Selecting from films that contain phosphorus by minimum direct gap

The question here is which of 11 films that contain phosphorus has a minimum direct gap of 0.78 eV, within 0.05 eV. The minimum direct gap is calculated one candidate at a time with PBEsol in the unnamed code. Previous calculations have established the mean nearest-neighbour distance of each candidate. These values are collected here.

```
candidate          crystal structure    film  mean nearest-neighbour distance (Å)
Ga3As2P(11-20)                  P3m1   7.9 Å                                 2.38
Al2GaAsP2(010)                  Imm2   7.8 Å                                 2.36
AlP(10-10)                  wurtzite   6.7 Å                                 2.30
Li3PS4(100)                    I-42m   8.3 Å                                 2.15
BaZn2P2(100)                  I4/mmm   4.0 Å                                 2.45
Al3GaP2N2(11-20)                P3m1   5.2 Å                                 2.03
AlInAsP(11-20)                   R3m   4.1 Å                                 2.39
In4AsP3(11-20)                  P3m1  10.5 Å                                 2.54
In5Sb2AsP2(11-20)                R3m   6.5 Å                                 2.62
Ga5As3P2(11-20)                  R3m   7.9 Å                                 2.38
AlGa3As2P2(010)                   Cm   7.9 Å                                 2.36
```

Among films that contain phosphorus, a larger mean nearest-neighbour distance has mostly gone together with a smaller minimum direct gap in earlier results. The search uses this as a guide.

A first calculation, for AlGa3As2P2(010), yields 1.47 eV.

To bring the value down, we go to a larger mean nearest-neighbour distance. The candidate In5Sb2AsP2(11-20), at 2.62 Å, gives 0.53 eV.

A straight line through the last two results places the target at a mean nearest-neighbour distance of about 2.55 Å. The closest remaining candidate is In4AsP3(11-20) (2.54 Å), which gives 1.17 eV.

According to the search rule and the results of the three runs made so far, the wanted mean nearest-neighbour distance lies between 2.54 Å and 2.62 Å. None of the crystals not yet tried lies in that range. The search therefore ends without a match, the closest result being that of In5Sb2AsP2(11-20) at 0.53 eV.